Which strain along [1-100] under uniaxial stress gives CrMoN2 (P-3m1) the density we want?

At which strain along [1-100] under uniaxial stress does the density of CrMoN2 (P-3m1) reach 8.14 g/cm³, within 0.01 g/cm³? I answer this with PBEsol calculations in VASP. You can choose among 0, +0.75, +1.5 and +2.25 %, since these are the settings at which runs can be done.

The first calculation is at 0 %. It gives 8.24 g/cm³. The current result is too high. I use the fact that stretching a crystal usually lowers its density to choose the side, and run +0.75 %. The result is 8.20 g/cm³. I moved in the right direction but fell short, so the next run is at +2.25 %, further on. It gives 8.14 g/cm³. At +2.25 % I get 8.14 g/cm³, which meets the target of 8.14 g/cm³. The search took three runs.

All runs from this section appear in the table below, in the same order as I made them.

| strain (%) | density (g/cm³) |
|---|---|
| 0 | 8.24 |
| 0.75 | 8.20 |
| 2.25 | 8.14 |